The task: find the biaxial strain in the (110) plane at which the phonon-limited hole mobility at 300 K of CsAu (CsCl type) comes to 377 cm²/(V s), within 5 cm²/(V s). The runs use PBEsol in Quantum ESPRESSO 7.5. The mobility also draws on other calculations: HSE06 bands from VASP, and GGA electron–phonon couplings from Quantum ESPRESSO. The choice of settings is fixed. Calculations can be done at 0, +0.8, +1.6 and +2.4 %, and at no other values.

The search begins at +1.6 %, with a result of 316 cm²/(V s). The result is too low. One run says nothing about direction. So 0 % is tried. The result is 378 cm²/(V s).

Close enough. The target of 377 cm²/(V s) is reached, and the search ends after two runs. Between the runs, an interpolation puts exactly 377 cm²/(V s) at about +0.026 %.